Among 14 crystals of two elements, the search looks for one with a density of 5.7 g/cm³, within 0.2 g/cm³. Each candidate is calculated separately with revPBE+D4 in GPAW. Each candidate's mean atomic mass is available in advance and appears in the table below.

```
candidate	structure	mean atomic mass (u)
NbC	rock salt	52.46
ZrS2	CdI2 type	51.78
WS2	P6_3/mmc	82.65
PtS2	CdI2 type	86.40
AlN	rock salt	20.49
HgSe	zinc blende	139.78
CdSe	wurtzite	95.69
TiSe2	CdI2 type	68.60
SrO	rock salt	51.81
BAs	zinc blende	42.87
ScAs	rock salt	59.94
MnS	zinc blende	43.50
MgB2	P6/mmm	15.31
TiC	rock salt	29.94
```

In crystals of two elements, the density is mostly higher when the mean atomic mass is higher, as earlier results show. The search uses this trend to pick candidates.

The search starts with ScAs, which gives 5.0 g/cm³. Too low. The next candidate, TiSe2, has a higher mean atomic mass of 68.60 u and gives 5.5 g/cm³. The value meets the target 5.7 g/cm³ within the tolerance, so this crystal is the result of the search.